# Finding a crystal with a required work function among sheets that contain tantalum

Here we search 14 sheets that contain tantalum for one with a work function of 7.335 eV, accepting a deviation of 0.040 eV. The calculations, made one candidate at a time, use PBEsol in GPAW.

The following table gives the mean nearest-neighbour distance for every candidate. These values were obtained in earlier calculations.

| candidate | mean nearest-neighbour distance (Å) |
|---|---|
| TaNb3Se8 | 2.579 |
| Ta3MoSe5S3 | 2.480 |
| TaSnTe2S2 | 2.611 |
| TaNbSb2S8 | 2.475 |
| Ta2SiSe2 | 2.548 |
| TiTaSe2S2 | 2.475 |
| TaW2MoSe8 | 2.532 |
| TaNbS4 | 2.456 |
| TaWSe4 | 2.542 |
| TaMoSe4 | 2.543 |
| TaMoO4 | 2.038 |
| TaMo3Te8 | 2.713 |
| TaCrSe4 | 2.496 |
| TaSnSeS3 | 2.480 |

Among sheets that contain tantalum, a larger mean nearest-neighbour distance has mostly gone together with a smaller work function in earlier results. This helps us decide which candidate to try next. For the first run we choose TaNb3Se8, and obtain 5.551 eV. Because this is too low, the next run is for TaMoO4, a crystal with a smaller mean nearest-neighbour distance (2.038 Å). It yields 7.309 eV. Since the value lies within the tolerance, this is the crystal we set out to find. In total the search required two runs.